## Searching crystals of two elements for a given maximum lasting d-shell moment

Among 10 crystals of two elements I want to find one with a maximum lasting d-shell moment of 2.97 μB, within 0.10 μB. The maximum lasting d-shell moment is computed with PBEsol+DMFT in w2dynamics 1.1.5 on the bands of Quantum ESPRESSO 7.5 for one candidate after another. For the structures I relied on a prior relaxation with r2SCAN+rVV10, a separate method from the one behind these numbers. The DMFT results are for the paramagnetic state at 600 K. Earlier calculations give me the maximum instantaneous d-shell moment for each candidate, as follows.

| candidate | structure | max. instantaneous moment of a d shell (μB) |
|---|---|---|
| VTe2 | P6_3mc | 2.151 |
| MoTe2 | CdI2 type | 1.838 |
| NiSe2 | Pbca | 1.080 |
| CoCl2 | R-3m | 2.898 |
| NiSe2 | CdI2 type | 1.083 |
| CoCl2 | fluorite | 2.925 |
| NiO2 | rutile | 1.199 |
| TiTe2 | P6_3mc | 1.538 |
| NiSe2 | P6_3/mmc | 1.056 |
| NiO2 | fluorite | 1.546 |

Earlier results for crystals of two elements show that those with a larger maximum instantaneous d-shell moment mostly have a larger maximum lasting d-shell moment. I use this to guide my choice. I start with NiSe2 (CdI2 type), whose maximum lasting d-shell moment comes out at 0.07 μB. That is too low, so I turn to a crystal with a larger maximum instantaneous d-shell moment: CoCl2 (R-3m), at 2.898 μB. It gives 2.88 μB. This is near enough to 2.97 μB, and I take this crystal as the one sought.